The task is to find a crystal with a band gap of 5.054 eV among 11 crystals that contain germanium. A result within 0.200 eV counts. We run r2SCAN in the unnamed code, one candidate at a time. The table below lists the mean atomic mass of each candidate. These values are already known.

| candidate | structure | mean atomic mass (u) |
|---|---|---|
| CoGe2 | fluorite | 68 |
| SiGe3 | P-4m2 | 61 |
| SiGeC | C2/m | 38 |
| GePb4Te5 | R-3m | 154 |
| Hf2GeN4 | P-3m1 | 69 |
| Si3GeO8 | R3m | 24 |
| Ge2SiN4 | P2_1/m | 33 |
| Ni2PdPtSi2Ge2 | Pm | 78 |
| PdPt3Si2Ge2 | Pm | 112 |
| Si2GeSn2 | Imm2 | 73 |
| SrTi2GeO6 | P4/mmm | 35 |

Among crystals that contain germanium, a higher mean atomic mass mostly goes with a smaller band gap. This guides our choice.

We begin with SiGe3. Its calculated band gap is 0.562 eV. To bring the value up, the next candidate has a lower mean atomic mass: Si3GeO8 (24 u). The result is 5.516 eV. Draw a straight line through the last two results. It puts the target at a mean atomic mass of about 27 u. Of the candidates left, Ge2SiN4 comes nearest, at 33 u. It gives 3.470 eV. After three runs, the search stops here. The results so far and the search rule point to a mean atomic mass between 24 u and 33 u. None of the untried candidates has a value in that range. The closest result was that of Si3GeO8, at 5.516 eV.